This section looks for an electron affinity of 1.968 eV among 14 films that contain phosphorus, with a tolerance of 0.100 eV. Calculations use PBEsol in SIESTA 5.4.2 and are done one by one. The mean nearest-neighbour distance of each candidate is known from earlier calculations:

```
candidate,crystal structure,film,mean nearest-neighbour distance (Å)
CaIn2P2(11-20),P6_3/mmc,4.0 Å,2.564
Zn2Si2BiAsP2(11-20),–,"8 Å, Bi at the surface",2.370
Zn2PI(11-20),P3m1,8.1 Å,2.387
TlSbPBr(11-20),R3m,6.0 Å,2.744
RbBa2PCl2(11-20),P-6m2,8.9 Å,3.054
SrLi4P2(10-10),R-3m,6.1 Å,2.487
In2SbP(11-20),R3m,6.7 Å,2.629
ZnCdPF(11-20),P-6m2,4.0 Å,2.285
Li2AgP(0001),P6_3/mmc,3.8 Å,2.526
Ga2PN(11-20),R3m,7.0 Å,2.027
AlP(10-10),wurtzite,13.5 Å,2.348
K2Sn2AsP(10-10),–,"7 Å, P at the surface",2.816
Cs2TiPCl(11-20),P-6m2,4.3 Å,2.927
GaInP2(11-20),P3m1,6.0 Å,2.402
```

Among films that contain phosphorus, earlier results link a larger mean nearest-neighbour distance to a smaller electron affinity in most cases. We use this to choose.

1. First candidate: RbBa2PCl2(11-20). Result: 0.950 eV.
2. To bring the value up, a crystal with a smaller mean nearest-neighbour distance is chosen. This is K2Sn2AsP(10-10) (2.816 Å), which gives 2.471 eV.
3. Linear estimate: a mean nearest-neighbour distance of about 2.895 Å. Nearest candidate left: Cs2TiPCl(11-20), with 2.927 Å. Result: 1.982 eV.

This meets the target. Cs2TiPCl(11-20) gives 1.982 eV. The search took three runs.